The task is to identify, among 13 crystals that contain molybdenum, a crystal whose density equals 9.3 g/cm³ within 0.3 g/cm³. Calculations are performed with r2SCAN in the unnamed code for one candidate at a time. The candidates are listed below together with their mean atomic mass, which is known beforehand.

```
candidate   structure  mean atomic mass (u)
Ta2Mo3           R-3m                 129.9
LiTa2Mo       Heusler                 116.2
K2OsMoO6       P4/mmm                  46.0
V5Mo3          P4/mmm                  67.8
WMoO4            Cmmm                  57.3
TaMo             Cmmm                 138.4
TiRu2MoN4        P3m1                  50.2
MoSiC            I4mm                  45.3
VMoGe4           Cmme                  72.9
NbMo           P4/nmm                  94.4
MoN         NiAs type                  55.0
Ti6TaCu4Mo     I4/mmm                  68.2
Al2W5Mo         P-4m2                 133.6
```

Among crystals that contain molybdenum, a higher mean atomic mass has in earlier results mostly gone together with a higher density. The search uses this to decide which candidate to try. The calculation for Ta2Mo3, the first candidate, yields 13.1 g/cm³. Since the result lies above the target, we turn to a crystal with a lower mean atomic mass, namely VMoGe4 at 72.9 u. It gives 8.2 g/cm³. From the last two results on a straight line, the target lies at about 85.7 u in mean atomic mass. The run on NbMo (94.4 u) gives 9.4 g/cm³. This crystal thus meets the target within the tolerance, which concludes the search after three runs.